For HfGaNi (P-62m) we search for the strain along [0001] under uniaxial stress that gives a density of states near the Fermi level of 0.430 states/eV per atom within 0.005 states/eV per atom. Each run is a PBEsol calculation in VASP. Calculations can be done at 0, +1, +2 and +3 %, and at no other setting.

The first run, at 0 %, gives 0.321 states/eV per atom.

With the first run at an end of the range and its value too low, there is just one side left to search. Next in line is +1 %, giving 0.358 states/eV per atom.

The linear estimate from the two latest results is about +2.9 %. At +3 %, the nearest available setting, the result is 0.429 states/eV per atom.

That meets the target of 0.430 states/eV per atom within the tolerance, so no further runs are needed.